## Bi3SbTe6 (single layer): the share of Te replaced by Se that gives a chosen electron affinity

For Bi3SbTe6 (single layer), the share of Te replaced by Se is sought at which the electron affinity equals 5.069 eV to within 0.020 eV. The runs use LDA in CP2K 2026.2. Calculations can be done at 0, 33.3, 50, 83.3 and 100 % and at no other setting.

The first value, obtained at 0 %, is 4.553 eV. A value that is too low at the outermost setting leaves a single direction open. The search therefore continues with 33.3 % and obtains 4.770 eV. A straight line through the last two runs reaches the target at about 79 %. The nearest setting available is 83.3 %, which gives 5.066 eV. With this value the target of 5.069 eV is met, and no further run is needed.

All runs described in this section are collected in the following table in the order they were carried out.

| share replaced (%) | electron affinity (eV) |
|---|---|
| 0 | 4.553 |
| 33.3 | 4.770 |
| 83.3 | 5.066 |